For LaGdSO2 (P3m1), where does the volume per atom hit 18.737 Å³, to within 0.020 Å³, as we vary the strain along [11-20] under uniaxial stress? We find out with MACE-MPA-0 in MACE 0.3.16. Keep in mind, though, that runs are possible at -3, -1.5, 0, +1.5 and +3 % and nowhere in between.

Beginning at 0 %, the result is 18.638 Å³.

What we have so far is too low. Physics helps here: stretching a crystal usually gives it more volume. Following that, the next setting is +3 %, and it gives 18.862 Å³.

Drawing a straight line through the last two points puts the target near +1.3 %, so we go to +1.5 %, the closest available setting, and get 18.750 Å³.

That meets the target. At +1.5 % we have 18.750 Å³, and it took three runs to get there.